**Dependence of the mean nearest-neighbour distance of GaInCu2O4 (P-6m2) on strain along [0001] under uniaxial stress**

For GaInCu2O4 (P-6m2), the strain along [0001] under uniaxial stress is sought at which the mean nearest-neighbour distance equals 1.905 Å, with a tolerance of 0.001 Å. The values are obtained from calculations with r2SCAN+D4 in the unnamed plane-wave code. The set of permitted settings comprises -0.75, 0, +0.75 and +1.5 % and nothing beyond these.

The search begins at 0 %, where the result is 1.898 Å. It is known that stretching a crystal usually moves its atoms apart. As the value at this stage is too low, the search proceeds to +1.5 %, which gives 1.913 Å. The last two runs, joined by a straight line, indicate the target at roughly +0.70 %. The closest setting that can be used is +0.75 %, where the result is 1.905 Å. This value lies within the tolerance, and the search concludes.